Finding the pressure that gives BeCdNCl (P3m1) the wanted lattice parameter c

Here the target is a lattice parameter c of 5.8413 Å for BeCdNCl (P3m1), within 0.0200 Å, and the quantity we vary is the pressure. Calculations are done with LDA in Quantum ESPRESSO 7.5. Keep in mind that calculations are available only at 0, 5, 10 and 20 GPa, so the answer has to be one of these settings.

Starting at 0 GPa, we find 6.0175 Å.

So far the result is too high. Recall that pressure usually shortens the lattice parameters. Following that, we try 5 GPa next and obtain 5.8488 Å. The target is met within the tolerance, and the search is complete.